# Matching a required lattice thermal conductivity at 300 K within a set of crystals of space group P3m1

Among 10 crystals of space group P3m1, I look for a lattice thermal conductivity at 300 K of 7.7 W/(m K) within 0.7 W/(m K). Each candidate is calculated in turn with PBEsol in the unnamed code. Earlier calculations give the transverse speed of sound for each candidate, as summarised below.

```
candidate    transverse speed of sound (km/s)
Ga2InSbAs2                                2.3
Al6Sb2AsP3                                3.3
Zn4Te2SeS                                 2.2
MgZn3Te2Se2                               2.0
Al2GaSbAs2                                2.8
Ga3InSb2As2                               2.4
Al6As5P                                   3.3
In6SbAs4P                                 2.1
Mg3Zn3Se2S4                               2.5
ZnCdO2                                    1.9
```

Earlier results for crystals of space group P3m1 show that those with a higher transverse speed of sound mostly have a higher lattice thermal conductivity at 300 K. I use this trend to guide the choice of the next candidate. The first candidate is ZnCdO2, for which I obtain 5.5 W/(m K). The result falls short of the target. I therefore choose MgZn3Te2Se2, whose transverse speed of sound is higher at 2.0 km/s, and obtain 6.3 W/(m K). From a linear estimate based on the last two results, I expect the target near a transverse speed of sound of 2.2 km/s. The nearest remaining candidate is Zn4Te2SeS, at 2.2 km/s, which yields 7.6 W/(m K). I therefore take this crystal as the one I was looking for, since its result meets the target within the tolerance. In total I made three runs.